The lattice parameter c of SiC (wurtzite) should reach 5.0720 Å within 0.0008 Å. The share of Si replaced by P is varied to find the point. Method: PBE, program: the unnamed code. The available settings are 0, 4.17, 6.25 and 12.5 %. No others can be run.

Starting point: 12.5 %. Result: 5.0483 Å. An extreme setting was used for the first run. The value it gave was too low. The search can only move one way from there. 6.25 % came next. It gave 5.0645 Å. The last two points on a straight line give about 3.4 % for the target. The run goes to 4.17 %, the nearest option, and gives 5.0724 Å. This lies within the tolerance. The search ends.

The runs described so far are collected in the table below, first to last.

```
share replaced (%)   c (Å)
12.5                5.0483
6.25                5.0645
4.17                5.0724
```